Out of 8 crystals that contain oxygen, I want one whose effective electron mass comes to 0.19 mₑ within 0.04 mₑ. The calculations use PBEsol in SIESTA, and I do them for one candidate at a time. Structural relaxation was done separately, with PBE, before the calculations reported here. I collected the minimum direct gap of the candidates from earlier calculations in the following table.

```
candidate   structure  minimum direct gap (eV)
Zr3Hf2O10        C2/m                     3.49
ScAlGaInO6         Cm                     2.60
LuScAl2O6          R3                     4.61
BaSn2PbO6      P4/mmm                     1.06
CaMgPt3O8         R3m                     1.28
AlInCdO4          R3m                     0.97
NaNb2HO6           R3                     2.79
GaBiO4         P3_121                     1.00
```

My choice follows a trend from earlier results for crystals that contain oxygen: a larger minimum direct gap mostly means a larger effective electron mass.

Starting with NaNb2HO6, I obtain an effective electron mass of 1.04 mₑ.

Above the target, so next comes CaMgPt3O8, whose minimum direct gap is smaller at 1.28 eV. It gives 1.13 mₑ.

With CaMgPt3O8 the result moved away from the target. So minimum direct gap alone does not settle it, and I continue. Since the result is above the target, I picked a crystal with a smaller minimum direct gap: AlInCdO4, at 0.97 eV. It gives 0.20 mₑ.

That is within tolerance of the target, so this is the crystal the search was for.